### Finding the shear strain between [0001] and [1-100] that gives Al2AsP (R3m) the desired band gap

Calculations with r2SCAN in GPAW 26.7.0 were used to determine at which shear strain between [0001] and [1-100] the band gap of Al2AsP (R3m) comes to 1.72 eV, within 0.01 eV. The geometries were taken from an earlier relaxation with PBEsol. Runs are available at 0, +1.2, +2.4 and +3.6 % and at no other settings, which means the setting in question can only be one of these.

The search begins at +2.4 %, where the result is 1.64 eV.

Being too low, this value calls for a second run to settle the direction, made at +1.2 % and giving 1.68 eV.

From a straight line through the last two runs, the target should be reached at about 0.0 %. The next run is therefore made at 0 %, the nearest setting available, and gives 1.72 eV.

This lies within the tolerance, so the search ends here after three runs.